### Search for a given volume per atom among crystals of space group R-3m

For 9 crystals of space group R-3m, the volume per atom is calculated successively with PET-OMAD-S in UPET until one is found with a value of 15.7 Å³, within 0.4 Å³. For all candidates, the mean atomic mass is available beforehand and appears in the table that follows.

| candidate | mean atomic mass (u) |
|---|---|
| PdRhO2 | 60.3 |
| Hf3Nb2CN4 | 78.9 |
| CuAg3Ru4 | 98.9 |
| Cs2O | 93.9 |
| TaAgN2 | 79.2 |
| Al4CuPt | 61.1 |
| TiNb2B6 | 33.2 |
| KYO2 | 40.0 |
| ZrHfSe4 | 97.6 |

Among crystals of space group R-3m, previous calculations indicate that a higher mean atomic mass generally accompanies a larger volume per atom. The search is directed accordingly.

1. The search begins with Al4CuPt, for which the calculation gives 16.4 Å³.
2. Because this value is above the target, the next calculation concerns KYO2, whose mean atomic mass is lower, at 40.0 u. It returns 15.7 Å³.

This crystal thus satisfies the condition of the search, which ends here.